### Searching among gold-doped crystals for a given maximum gap near the Fermi level

The task is to find which of 14 gold-doped crystals has a maximum gap near the Fermi level of 0.68 eV, within 0.10 eV. The maximum gap near the Fermi level is calculated for one candidate at a time, with HSE06 in the unnamed code. We begin from the distances to the site's neighbours obtained in earlier calculations, shown for each candidate in the table that follows.

```
candidate      crystal structure                      defect  mean distance to neighbours (Å)
Si2N2O                    Cmc2_1  Au-doped, cell of 40 atoms                           2.0268
Ag2HgSiTe2Se2                 C2  Au-doped, cell of 32 atoms                           2.6994
MnNiHO3                   Cmc2_1  Au-doped, cell of 24 atoms                           2.1457
LiTaO3                       R3c  Au-doped, cell of 70 atoms                           1.9798
BeO                     P4_2/mnm  Au-doped, cell of 64 atoms                           2.0771
Pb7Se2S5                     P-1  Au-doped, cell of 28 atoms                           2.9836
Nb2O5                       C2/c  Au-doped, cell of 42 atoms                           1.9753
BeSe                 zinc blende  Au-doped, cell of 54 atoms                           2.4953
LiNbO3                       R3c  Au-doped, cell of 40 atoms                           2.5477
BiFeO3                       R3c  Au-doped, cell of 40 atoms                           2.1643
Cs3K2AgSb2                  R-3m  Au-doped, cell of 32 atoms                           2.6810
PbTiO3                      P4mm  Au-doped, cell of 40 atoms                           2.0522
Mg2CdSeS2                 Cmc2_1  Au-doped, cell of 36 atoms                           2.5692
Sn2Pb4Te5Se                 P3m1  Au-doped, cell of 36 atoms                           3.1204
```

For gold-doped crystals, earlier results indicate that the distance to the site's neighbours and the maximum gap near the Fermi level mostly move in opposite directions, with a larger distance to the site's neighbours going with a smaller maximum gap near the Fermi level. We let this guide the search. The search starts with Au-doped Si2N2O, for which the result is 3.63 eV. Since the result is above the target, we turn to a crystal with a larger distance to the site's neighbours, namely Au-doped Pb7Se2S5 (2.9836 Å). It gives 0.89 eV. On a straight line through the last two points, the target corresponds to a distance to the site's neighbours of about 3.0569 Å. We therefore take Au-doped Sn2Pb4Te5Se, whose distance to the site's neighbours of 3.1204 Å is the closest left, and obtain 0.63 eV. The search is thus finished after three runs, since this crystal is the one we set out to find.